We looked among 12 crystals of space group P4/mmm for one whose maximum zone-centre phonon frequency without LO shift came to 244 cm⁻¹, within 20 cm⁻¹, calculating one candidate after another with LDA in CP2K 2026.2. Previous calculations supplied the starting point, namely the bulk modulus of each candidate, listed here.

```
candidate  bulk modulus (GPa)
Ge2TeSe                  63.4
NiCu2Hg                 176.5
Ge2SeS                   72.6
CdHgTeSe                 69.6
GaInS2                   76.7
ScInN2                  207.8
HgGeTeSe                 67.6
ScGaN2                  221.6
ScAlN2                  238.7
Pb2TeS                   56.2
TiVCN                   327.8
YInN2                   176.8
```

Previous calculations on crystals of space group P4/mmm had shown a tendency for the maximum zone-centre phonon frequency without LO shift to be higher when the bulk modulus was higher. That tendency guided which candidate came next. The first candidate was TiVCN, with a maximum zone-centre phonon frequency without LO shift of 662 cm⁻¹. The value was too high, pointing to a lower bulk modulus. The next candidate, NiCu2Hg with 176.5 GPa, gave 233 cm⁻¹. This crystal met the target, and the search ended there.